This memo covers a search through 13 crystals of three elements for a longitudinal speed of sound of 4.02 km/s, with a tolerance of 0.10 km/s. I run MACE-MPA-0 calculations in MACE on one candidate at a time.

From earlier calculations I already have the mean nearest-neighbour distance of every candidate. They are listed here.

```
candidate,mean nearest-neighbour distance (Å)
ZrMnO3 (R3c),2.0963
Li2ZnO2 (P2_1/c),1.9340
Mg4Te3Se (P-4m2),2.7385
CoWGe (P3_112),2.5447
CoNiSn8 (C222),2.7014
WPbO5 (Pm),1.9517
Cu2PdSn (P2_1/m),2.6385
LuAl2N3 (Immm),2.0672
HfGeO4 (I4_1/amd),1.8215
TaNb3C4 (Pm-3m),2.2482
ZrWC2 (P-6m2),2.2011
MnCoSb (I-4m2),2.5397
Hf3NbO8 (Pm-3m),2.1888
```

Earlier results for crystals of three elements show that those with a larger mean nearest-neighbour distance mostly have a lower longitudinal speed of sound. This relation guides the choice among the candidates.

I began with Hf3NbO8. Its longitudinal speed of sound comes out as 6.45 km/s. The value lies above the target, which points to a larger mean nearest-neighbour distance. The next candidate is CoNiSn8, with 2.7014 Å, and it yields 3.46 km/s. A linear estimate from the last two results points to a mean nearest-neighbour distance near 2.6054 Å. The closest remaining crystal is Cu2PdSn, at 2.6385 Å, which gives 4.01 km/s. This crystal meets the criterion, so I stopped after three runs.